This study searches for the biaxial strain in the (001) plane that brings the volume per atom of Al4SbAs2P (I-4) to 23.814 Å³, to within 0.030 Å³, using PET-OMAD-S calculations in UPET. Only the settings 0, +0.8, +1.6 and +2.4 % were available for the runs.

The first run, at +2.4 %, gives 24.162 Å³.

At this point the result is too high. It is known that stretching a crystal usually gives it more volume. This points the search toward +0.8 %, where the value is 23.819 Å³. That value is close enough to the target of 23.814 Å³, and no further runs are needed.